Finding the biaxial strain in the (001) plane that gives HfSiO4 (I4_1/amd) a chosen mean nearest-neighbour distance

The target is a mean nearest-neighbour distance of 1.7114 Å for HfSiO4 (I4_1/amd). A deviation of up to 0.0010 Å is acceptable. We change the biaxial strain in the (001) plane and calculate with r2SCAN in the unnamed plane-wave code. Keep in mind that only a few settings are available. They are 0, +1, +2 and +3 %.

The first run is at 0 %. It gives 1.7052 Å. The current value is too low. Here the physics helps, since stretching a crystal usually moves its atoms apart. The next setting is therefore +2 %. It gives 1.7188 Å. From the last two runs, a linear estimate gives about +0.9 %. The nearest available setting is +1 %. It yields 1.7120 Å. This result is within the tolerance. No more runs are needed.